The question is at which biaxial strain in the (001) plane the mean nearest-neighbour distance of Si2CN4 (Aea2) equals 1.5065 Å, to within 0.0010 Å. It is answered by PET-OMAD-S calculations carried out in UPET. Runs are available only at the following settings: -2, -1, 0, +1 and +2 %.

Starting at 0 %, the result is 1.4958 Å. Because stretching a crystal usually moves its atoms apart, and the value obtained so far is too low, the search moves to +1 %. This run gives 1.5022 Å. From a linear estimate the target lies at about +1.7 %. At +2 %, the nearest available setting, the value is 1.5088 Å. +1 % and +2 % are neighbouring settings, and the target of 1.5065 Å lies between their results. Neither result is within the tolerance. The closer one is obtained with +2 %: 1.5088 Å. Linear interpolation between the two results reaches the target at about +1.7 %.